## AlNiCuMo (P4mm): setting the mean nearest-neighbour distance by changing the biaxial strain in the (100) plane

The target is a mean nearest-neighbour distance of 2.550 Å for AlNiCuMo (P4mm), with a tolerance of 0.002 Å. The biaxial strain in the (100) plane is varied, and each setting is calculated with PET-OMat-S in UPET. Only the values -2, -1, 0, +1 and +2 % can be sampled in the calculations.

At 0 %, the first run gives 2.527 Å. The value is too low at this point. We moved to +1 %, since stretching a crystal usually moves its atoms apart. The new value is 2.538 Å. From a straight line through the last two points, the target lies at about +2.1 %. The run at +2 % gives 2.549 Å. The value is within the tolerance. No further runs are needed. The search took three runs.